The aim is to find, among 15 crystals with the hcp structure, one with a basal-plane Drude plasma energy of 7.597 eV ± 0.200 eV. Candidates are calculated one by one with PBE in SIESTA. The table below lists the volume per atom of each candidate from earlier calculations.

| candidate | volume per atom (Å³) |
|---|---|
| Mg | 22.81 |
| Na | 36.82 |
| Pb | 32.74 |
| Ag | 18.18 |
| Li | 20.08 |
| Sc | 24.54 |
| Hf | 22.51 |
| Tc | 14.55 |
| Lu | 28.96 |
| Ti | 17.46 |
| Ru | 13.82 |
| Y | 32.68 |
| Zr | 23.46 |
| Ca | 40.97 |
| Os | 14.34 |

For crystals with the hcp structure, a larger volume per atom mostly goes with a lower basal-plane Drude plasma energy. The choice of candidate follows this.

First candidate: Sc. Result: 3.092 eV. To bring the value up, a crystal with a smaller volume per atom is chosen. This is Ru (13.82 Å³), which gives 8.260 eV. From a straight line through the last two points, the target lies near a volume per atom of 15.20 Å³. We take Tc, at 14.55 Å³, and get 7.497 eV. This crystal is the one that was looked for.